### Searching crystals that contain tungsten for a target density of states near the Fermi level

The aim is to find a crystal among 12 crystals that contain tungsten whose density of states near the Fermi level is 0.343 states/eV per atom, accurate to 0.020 states/eV per atom. Candidates are run one at a time with LDA (VWN) in FLEUR. Structures were not relaxed in these runs but taken from a prior relaxation with PBEsol. The table below gives the mean atomic mass of each candidate, which is already known.

| candidate | structure | mean atomic mass (u) |
|---|---|---|
| NbWSi4 | Cmmm | 64.8 |
| TaWSi4 | Cmmm | 79.5 |
| TiTaWC3 | P3m1 | 74.8 |
| VWGe4 | P4/mmm | 87.6 |
| VWSi4 | Cmmm | 57.9 |
| TiAlW2 | P4/mmm | 110.6 |
| ReWO6 | P4/mmm | 58.3 |
| TiNiCuW | P4mm | 88.5 |
| Ta2WC3 | P-3m1 | 97.0 |
| TaWN2 | P-6m2 | 98.2 |
| WMo2 | CdI2 type | 125.2 |
| TiWC2 | P-6m2 | 63.9 |

Previous results for crystals that contain tungsten point to a trend: a higher mean atomic mass mostly comes with a higher density of states near the Fermi level. The search follows this trend.

1. Starting with TiAlW2, the result is 0.690 states/eV per atom.
2. The result is too high. Choosing a lower mean atomic mass, we take NbWSi4, whose mean atomic mass is 64.8 u, and get 0.258 states/eV per atom.
3. The last two results, taken on a straight line, reach the target at a mean atomic mass of approximately 73.8 u. The candidate closest to this value is TiTaWC3 (74.8 u), for which the result is 0.347 states/eV per atom.

This is the crystal we were looking for, so the search ends here.